Se (P3_221): reaching a set strain normal to the plane by adjusting biaxial strain in the (10-10) plane

The question for Se (P3_221) is at which biaxial strain in the (10-10) plane its strain normal to the plane reaches 1.71 %, within 0.20 %. I am answering it with PBE+D3(BJ) calculations in VASP 6.6.1. I have set up calculations at -1.6, -0.8, +0.8 and +1.6 % only. Settings between these values are not possible.

My first calculation was at +0.8 %. The result is -0.99 %.

The value so far was too low. Since a crystal that is stretched in a plane usually gets thinner across it, I moved to -0.8 %, on the side this points to, and obtained 1.08 %.

From a straight line through the two most recent points, the target should be near -1.29 %. Running at -1.6 %, the closest available setting, gives 2.26 %.

I found no setting that works. The target of 1.71 % falls between the results for -1.6 % and -0.8 %, and there is no available setting between these two. Both results miss the tolerance. The closest is -1.6 %, at 2.26 %. Interpolating linearly, I estimate that the target would be reached at about -1.23 %.

I have collected every run mentioned above in the following table, in the order in which I made them.

\begin{tabular}{lr}
\hline
strain (\%) & normal strain (\%) \\
\hline
0.8 & -0.99 \\
-0.8 & 1.08 \\
-1.6 & 2.26 \\
\hline
\end{tabular}